In this exercise we look among 12 point defects in crystals that contain indium for one with a maximum gap near the Fermi level of 1.339 eV, within 0.100 eV. The maximum gap near the Fermi level is calculated for one candidate at a time with PBE in VASP.

The following table shows the distance to the site's neighbours for each candidate, as obtained in earlier calculations.

```
candidate   crystal structure                                              defect  mean distance to neighbours (Å)
AlGa2In3N6                 Cm                           S-doped, cell of 36 atoms                           2.3742
InP               zinc blende                          Hg-doped, cell of 32 atoms                           2.5734
AlIn2AsP2                P3m1                           C-doped, cell of 24 atoms                           2.1791
Ga3InO6                    Cm                                            11.1% Pb                           2.1916
Al2GaInO6                  R3                           W-doped, cell of 40 atoms                           2.1269
AlGaIn2O6               P-6m2                          Sn-doped, cell of 30 atoms                           2.1399
Al2GaInSb4              P-4m2                          Zn-doped, cell of 32 atoms                           2.6628
ZnIn2Se4                I-42m                                              10% Si                           2.3366
ScAl2InO6                  R3                          Zn-doped, cell of 40 atoms                           2.1487
Al3Ga2InN6                 Cm                          Pb-doped, cell of 24 atoms                           2.2272
Ga5InP6                  P3m1                                              20% Zn                           2.3960
GaInP2                    R3m  14.3% Pb, +1.5% biaxial strain in the (0001) plane                           2.7420
```

Among point defects in crystals that contain indium, earlier results show that the maximum gap near the Fermi level is mostly smaller when the distance to the site's neighbours is larger, which gives us a sensible order in which to test the candidates.

Our first choice is Pb-doped Al3Ga2InN6. Its maximum gap near the Fermi level is 0.942 eV. That falls short of the target, so we move to Sn-doped AlGaIn2O6, which has a smaller distance to the site's neighbours of 2.1399 Å. The calculation gives 1.359 eV. This is the crystal we wanted, found after two runs.